We ask at which biaxial strain in the (010) plane the volume per atom of WMoSi4 (Cmme) reaches 13.433 Å³, within 0.020 Å³, and answer with CHGNet 0.3.0 calculations in the chgnet package. Runs are available at -2, -1, 0, +1 and +2 % and at no other setting.

Our first run uses 0 % and returns 13.640 Å³.

With the value too high, the study turns to the side that the physics favours, because stretching a crystal usually gives it more volume. It runs -2 % and obtains 13.435 Å³. This falls inside the tolerance, and no further run is needed.